# Selecting from crystals of three elements by maximum zone-centre phonon frequency without LO shift

We search 12 crystals of three elements for one with a maximum zone-centre phonon frequency without LO shift of 728.8 cm⁻¹ to within 30.0 cm⁻¹. Candidates are calculated one after another using LDA in SIESTA 5.4.2.

Values of the volume per atom are already available for all candidates from earlier calculations and are summarized in the following table.

```
candidate	volume per atom (Å³)
MgBeO2 (P3m1)	9.219
YPtBi (half-Heusler)	24.119
ScInO3 (P6_3/mmc)	12.428
Sc2GeTe4 (I-4m2)	27.615
CdCN2 (R-3m)	12.672
ScInN2 (P3m1)	14.509
LiInO2 (P4/nmm)	11.204
SnPb2Se3 (Immm)	27.524
MgAl2S4 (spinel)	18.500
Zn3CdCl8 (R-3m)	20.774
Al2CoRu (P4/mmm)	12.022
TaSbC2 (R3m)	17.989
```

For crystals of three elements, earlier results indicate that the maximum zone-centre phonon frequency without LO shift is mostly lower when the volume per atom is larger. The search makes use of this.

A first calculation for Sc2GeTe4 yields 219.8 cm⁻¹. This is too low, so a crystal with a smaller volume per atom comes next: Zn3CdCl8, whose volume per atom is 20.774 Å³. It gives 272.9 cm⁻¹. The value falls short of the target, so we turn to a smaller volume per atom and calculate ScInN2 (14.509 Å³), which yields 571.8 cm⁻¹. The last two results define a straight line that reaches the target at a volume per atom of about 11.218 Å³. The nearest candidate still available is LiInO2, with 11.204 Å³, and its result is 723.6 cm⁻¹. This value agrees with the target of 728.8 cm⁻¹ within the tolerance, so this crystal is the one looked for.